### Identification of a crystal with a specified change in volume per atom among indium-doped crystals

One of 9 indium-doped crystals with a change in volume per atom of 0.8 %, within a tolerance of 0.1 %, is sought. The candidates are calculated in turn with SevenNet-0, using SevenNet 0.13.0.

Earlier calculations provide the distance to the site's neighbours for every candidate. These values are collected in the following table.

```
candidate   crystal structure                      defect  mean distance to neighbours (Å)
Zn2GeSnAs4                I-4  In-doped, cell of 40 atoms                           2.6495
TiRuO4                   Cmmm  In-doped, cell of 24 atoms                           2.1467
Ru4Si3Ge                   R3  In-doped, cell of 32 atoms                           2.8411
AlGaAsP                  P3m1  In-doped, cell of 32 atoms                           2.5737
MgCdO2                  P-4m2  In-doped, cell of 32 atoms                           2.1155
AlAs              zinc blende  In-doped, cell of 54 atoms                           2.6236
SiSnC2                   P3m1  In-doped, cell of 36 atoms                           2.1820
Si3GeO8                  Pmmm  In-doped, cell of 48 atoms                           2.0756
ZnO                  P4_2/mnm  In-doped, cell of 32 atoms                           2.1246
```

For indium-doped crystals, a larger distance to the site's neighbours has mostly been found to go with a smaller change in volume per atom in earlier results, and the choice of the next candidate is guided accordingly.

1. A value of 2.4 % results for In-doped MgCdO2, the first candidate.
2. A crystal with a larger distance to the site's neighbours is needed because the last value is too high. The choice falls on In-doped AlGaAsP (distance to the site's neighbours 2.5737 Å), which gives 1.4 %.
3. To lower the result, a crystal with a larger distance to the site's neighbours is required, and In-doped Zn2GeSnAs4, with 2.6495 Å, is selected. It gives −0.1 %.
4. A straight line through the last two points meets the target at a distance to the site's neighbours of about 2.6040 Å. The candidate nearest to this among those left is In-doped AlAs (2.6236 Å), which gives 0.8 %.

With this, the crystal that was sought has been found.